The effective electron mass of crystals of three elements: locating a crystal with a wanted value

The question is which of 12 crystals of three elements has an effective electron mass of 0.63 mₑ, within 0.05 mₑ. It is answered by calculating the effective electron mass of the candidates one by one, with MS2 in VASP 6.6.1. The structures were not relaxed in these calculations. They had already been relaxed with PBE.

For each candidate, the band gap has been calculated before. The values are as follows.

```
candidate  structure  band gap (eV)
Al7GaN8         P3m1           3.55
CsClO3        Pmn2_1           5.84
Ba2As2O5      P2_1/c           3.31
Pb2SeS          Pmm2           0.56
Ba2Sb2O5      P2_1/c           1.91
LaAlO3        I4/mcm           3.73
ZrGeO4        Pmn2_1           2.07
GdScO3          Pnma           4.01
YAlO3         I4/mcm           3.98
GeCO4          F-43m           3.23
SiGeO4          P2_1           4.36
SiGeO4         F-43m           4.21
```

For crystals of three elements, the band gap and the effective electron mass have mostly risen together in earlier results: a larger band gap went with a larger effective electron mass. The next candidate is chosen on this basis.

1. A value of 0.54 mₑ is obtained for LaAlO3, the first candidate.
2. A larger band gap should bring the value up, so YAlO3 is chosen, with 3.98 eV. Its result is 0.64 mₑ.

Since the result is close enough to the target, 0.63 mₑ, this crystal is taken as the answer.